The question for this entry: which of 14 films that contain platinum has a maximum atomic spin moment of 2.85 μB, within 0.10 μB? We calculate the maximum atomic spin moment with PBE in FLEUR, one candidate at a time. Before these calculations, all structures had been relaxed with PBEsol.

For each candidate, the density of states near the Fermi level is known from earlier calculations and is given in the following table.

| candidate | crystal structure | film | DOS within 0.2 eV of the Fermi level (states/eV per atom) |
|---|---|---|---|
| Al3Co5Pt2(110) | – | 10 Å, Pt at the surface | 0.9 |
| NiPtIr(0001) | – | 13 Å, Ir at the surface | 1.5 |
| NiPt2(0001) | – | 13 Å, Pt at the surface | 1.4 |
| Pt3Ru2Sn4(111) | – | 11 Å, Ru at the surface | 0.9 |
| MnPt3(111) | Cu3Au type | 6.7 Å | 1.1 |
| Ni2Pt(001) | – | 12 Å, Ni at the surface | 1.6 |
| Ni4Pd2Pt3(001) | – | 12 Å, Pd at the surface | 1.5 |
| Fe2PdPt(110) | Pmmm | 6.5 Å | 0.8 |
| FeCo2Pt(110) | Pmmm | 8.4 Å | 0.9 |
| GdPt3(111) | Cu3Au type | 9.4 Å | 0.9 |
| CoPt(110) | P4/mmm | 11.3 Å | 1.3 |
| NiPtRh(0001) | – | 13 Å, Rh at the surface | 1.3 |
| Fe3Pt(111) | Cu3Au type | 10.6 Å | 1.2 |
| VPt3(100) | I4/mmm | 7.7 Å | 1.1 |

Earlier results for films that contain platinum show that those with a higher density of states near the Fermi level mostly have a smaller maximum atomic spin moment. We use this to guide the choice among the candidates. We start with MnPt3(111), which gives 3.97 μB. The result is above the target. We move to a higher density of states near the Fermi level and pick CoPt(110) (1.3 states/eV per atom), which gives 2.02 μB. A linear estimate from the last two results points to a density of states near the Fermi level of about 1.2 states/eV per atom. The closest remaining candidate is Fe3Pt(111), at 1.2 states/eV per atom. It gives 2.84 μB. The result lies within the tolerance, so this crystal is the one we wanted.